## Screening of crystals that contain vanadium for a target formation energy

This section searches 11 crystals that contain vanadium for a formation energy of -2.5482 eV/atom, within 0.1000 eV/atom. Calculations are done individually with the unnamed plane-wave code, using PBEsol.

For all candidates the mean atomic mass is available in advance:

| candidate | structure | mean atomic mass (u) |
|---|---|---|
| TiV3O8 | Cmmm | 27 |
| TiV2N | P4/nmm | 41 |
| Ti3VO8 | Cmmm | 27 |
| Li3VS4 | P-43m | 25 |
| VMn2Si | Heusler | 47 |
| ScVMo2 | P2/m | 72 |
| HfVMoC2 | R3m | 70 |
| VMoC | P3m1 | 53 |
| TaNbV2O10 | Pm | 38 |
| HfTaV2Ge2 | P4mm | 101 |
| YScV2O8 | I-4 | 30 |

For crystals that contain vanadium, earlier results indicate that a higher mean atomic mass mostly goes with a higher formation energy. The next candidate is chosen on this basis.

For YScV2O8, the first candidate, the calculated formation energy is -2.9883 eV/atom.

Below target. Next is TaNbV2O10, with a higher mean atomic mass (38 u). Result: -2.5329 eV/atom.

This is the required crystal. The search is complete after two runs.